GaS (single layer): finding the biaxial strain in its plane that gives the wanted band gap

We calculate the band gap of GaS (single layer) with PBE in GPAW at several values of the biaxial strain in its plane, and stop when it reaches 1.4 eV within 0.1 eV. At present the workflow accepts just the settings 0, +1.2, +2.4 and +3.6 %.

We start at 0 % and get 2.2 eV. At the outermost setting the first run gives a value that is too high. The remaining candidates all lie on one side, and the next run, with +1.2 %, gives 1.9 eV.

By a linear estimate, the target lies at about +3.2 %. The run at +3.6 %, the nearest available setting, gives 1.4 eV. This is within the tolerance, so the search ends.